### Target density for Al3Pt2 (P-3m1): a scan over pressure

The target is a density of 9.860 g/cm³ for Al3Pt2 (P-3m1), with a tolerance of 0.050 g/cm³. The setting varied is the pressure. Each run uses EAM in LAMMPS. Only the settings 0, 4, 8, 12 and 16 GPa were available for the runs.

At 0 GPa, the calculation yields 9.538 g/cm³.

The value obtained so far is too low. Since pressure raises the density, the search moves to 8 GPa. This run gives 10.121 g/cm³.

A straight line through the last two runs reaches the target at about 4.4 GPa. The nearest available setting is 4 GPa. It gives 9.851 g/cm³.

The tolerance is met, and the search stops after three runs.